This search uses PET-OMAD-S in UPET to find out at which pressure the Grüneisen parameter of ZnS (zinc blende) comes to 0.67, within 0.02. The available settings are limited to 0, 2.5, 5, 7.5 and 10 GPa.

Run one is at 0 GPa and comes out at 0.73. Run one used an extreme setting, and its value was too high. That leaves settings on one side only, and 5 GPa comes next, giving 0.54. By a linear estimate from the last two points, the target sits at about 1.6 GPa. The run at 2.5 GPa, the closest available, gives 0.67. That falls within tolerance, which finishes the search in three runs.